KTaO3 (cubic perovskite): biaxial strain in the plane normal to [001] required for a target energy above the undeformed crystal

For KTaO3 (cubic perovskite), the aim is an energy above the undeformed crystal of 13 meV/atom, within 2 meV/atom, by adjusting the biaxial strain in the plane normal to [001]. Each run is calculated with LDA in the unnamed code. No settings other than -3, -2.4, -1.8 and -0.6 % were accessible to the calculations.

A first calculation at -2.4 % gives 26 meV/atom. The value so far is too high. Since the energy rises as the crystal is deformed further, the next setting is -0.6 %, which gives 2 meV/atom. The target lies between the results at -2.4 % and -0.6 %, so the next run is at -1.8 %, between them. It gives 14 meV/atom. This lies within the tolerance, and the search ends after three runs.